# Crystals that contain selenium: selection by density

The search covers 12 crystals that contain selenium, with the goal of a density of 5.51 g/cm³ to within 0.20 g/cm³. Candidates are calculated one by one with LDA as implemented in GPAW.

For all candidates, the mean atomic mass is available in advance, as shown below.

```
candidate,structure,mean atomic mass (u)
Be4Se3S,P-43m,38.13
ScAlSe3,P3m1,61.77
Mo2Te2SeS,P3m1,93.02
Cd6Te2SeS3,P3m1,92.07
Zr2Te2SeS,P3m1,91.45
MgZnCd2Se4,P3m1,78.80
ReMoSe2S2,P3m1,84.04
MgHgSe2,P-4m2,95.71
ZnHg2SeS2,I-4m2,101.61
SiGeSe2S2,C2,53.80
ReMoSe4,P-6m2,99.67
Zn8Te2Se3S3,P3m1,69.46
```

Among crystals that contain selenium, a higher mean atomic mass has mostly gone with a higher density in earlier results, and the search makes use of this.

The first candidate is ReMoSe4, whose density comes out as 8.72 g/cm³. The result lies above the target, so the search turns to SiGeSe2S2, whose mean atomic mass of 53.80 u is lower. Its calculated value is 3.87 g/cm³. A linear estimate from the last two results suggests a mean atomic mass of roughly 69.31 u. The closest remaining candidate is Zn8Te2Se3S3 (69.46 u), which yields 5.35 g/cm³. This is close enough to the target of 5.51 g/cm³, and the search among the crystals ends here.